The task is to find the pressure at which Ca2GeSnF8 (P4mm) has a minimum direct gap of 3.58 eV, within 0.01 eV. For this, calculations are made with LDA in SIESTA. Calculations can be run only at the following settings: 0, 1, 2, 3 and 4 GPa.

At 0 GPa, the first run gives 3.64 eV. The search was started at an extreme setting, and the result came out too high. Only one direction is left open. With 2 GPa, the next run yields 3.52 eV. A straight line through the last two runs reaches the target at about 1.0 GPa. The nearest setting available is 1 GPa, where 3.58 eV is obtained. The required accuracy has been reached, and the search is finished with three runs.